The question was which of 12 crystals that contain gallium had a volume per atom of 15.385 Å³, within 0.600 Å³. We calculated the volume per atom one candidate at a time, with r2SCAN in VASP.

The mean atomic mass was already known for every candidate. It is listed below.

```
candidate           mean atomic mass (u)
Cr3Ga2Mo3 (R32)                    72.91
GaB5As6 (Pmm2)                     47.78
GaIn2As2N (I-4m2)                  77.20
GaIn3N4 (R-3m)                     58.78
Al2GaInN4 (Amm2)                   36.82
GaPO4 (P3_121)                     27.45
GaBAsP (Pmm2)                      46.61
Sc2AlGaN4 (Cm)                     30.33
Ga2SbAs2P (Cm)                     73.67
V4GaSe8 (F-43m)                    69.64
Sr3Ga2Se6 (I4/mmm)                 79.65
Ga2InSbAs2 (I-4m2)                 87.64
```

The choice followed earlier results for crystals that contain gallium. In these, the volume per atom was mostly larger where the mean atomic mass was higher. We started with GaIn2As2N. It gave 21.795 Å³. This was too high. We picked GaB5As6, with a lower mean atomic mass of 47.78 u. The result was 15.026 Å³. This was the one. It met the target of 15.385 Å³, and the search ended after two runs.